## Matching a target maximum zone-centre phonon frequency without LO shift across crystals that contain tantalum

Among 13 crystals that contain tantalum, we look for one with a maximum zone-centre phonon frequency without LO shift of 723.48 cm⁻¹ within 20.00 cm⁻¹. PET-MAD-S 1.6 calculations in UPET 0.3.1 handle one candidate after the other.

Earlier calculations supply these values of the mean nearest-neighbour distance for the candidates:

| candidate | structure | mean nearest-neighbour distance (Å) |
|---|---|---|
| ZrHfTa2Si4 | Pmmm | 2.6095 |
| ZrTaSi2 | P2_1/m | 2.5291 |
| Hf3TaC4 | Pm-3m | 2.2941 |
| TaNb2Si3C6 | P3m1 | 1.9604 |
| TaNb3As2P2 | Pmm2 | 2.5656 |
| ZrTa2Nb3N6 | Cm | 2.1935 |
| TaNbGe2 | P4/mmm | 2.6110 |
| TaVSi2 | Cmmm | 2.4875 |
| ZrTa3Si2 | Pmc2_1 | 2.6042 |
| TiTaSi2 | Cmmm | 2.5670 |
| HfTaNb2N4 | P-6m2 | 2.2041 |
| TaW2MoSi8 | P2/m | 2.6030 |
| Ta3VS10 | Amm2 | 2.2356 |

For crystals that contain tantalum, earlier results link a larger mean nearest-neighbour distance to a lower maximum zone-centre phonon frequency without LO shift in most cases, and the choice of the next candidate follows this trend.

The search begins with Ta3VS10, which gives 498.24 cm⁻¹.

To raise the value, the next candidate is TaNb2Si3C6, with a smaller mean nearest-neighbour distance of 1.9604 Å. It gives 857.72 cm⁻¹.

To bring the value down, the next candidate is ZrTa2Nb3N6, with a larger mean nearest-neighbour distance of 2.1935 Å. It gives 680.05 cm⁻¹.

The search ends without a match. The results so far and the rule that guides the search indicate that the wanted crystal should have a mean nearest-neighbour distance between 1.9604 Å and 2.1935 Å, but no untried candidate falls in that range. The closest result is that of ZrTa2Nb3N6, at 680.05 cm⁻¹.